Target: a minimum direct gap of 1.398 eV, within 0.100 eV. Candidates: 13 crystals that contain oxygen. Each is calculated in turn with PBE in CP2K 2026.2. The formation energy of each candidate is known from earlier calculations. The values are listed below.

```
candidate           formation energy (eV/atom)
HfSO (P2_13)                             -2.64
La2YAlO6 (P3m1)                          -2.96
TaVAl2O8 (P2)                            -2.73
HfSiO4 (C222_1)                          -3.10
Ba3V2CdO9 (P-3m1)                        -2.45
HfTiGaCuO6 (R3)                          -2.36
NbAlO4 (Pmma)                            -2.68
Ba3ZrSn2O9 (P-3m1)                       -2.49
LiNiBrO6 (P312)                          -0.27
Al3BiO6 (Pm)                             -2.30
LaHfNO2 (Pmma)                           -2.79
TiSi3O8 (Cmmm)                           -2.61
SiO2 (P6_522)                            -2.72
```

Earlier results for crystals that contain oxygen show a trend. Those with a higher formation energy mostly have a smaller minimum direct gap. This guides the choice of candidates.

Run 1: Al3BiO6. Result: 0.600 eV.

The result falls short. The search moves to a lower formation energy. The candidate is HfSO, at -2.64 eV/atom. The result is 3.635 eV.

A linear estimate from the last two results gives a formation energy of about -2.39 eV/atom. The closest remaining candidate is HfTiGaCuO6, with -2.36 eV/atom. Its result is 1.028 eV.

A straight line through the last two results puts the target at a formation energy of about -2.40 eV/atom. Among those left, Ba3V2CdO9 comes nearest, at -2.45 eV/atom. It gives 1.418 eV.

Its value meets the target of 1.398 eV within the tolerance. The search stops with this crystal.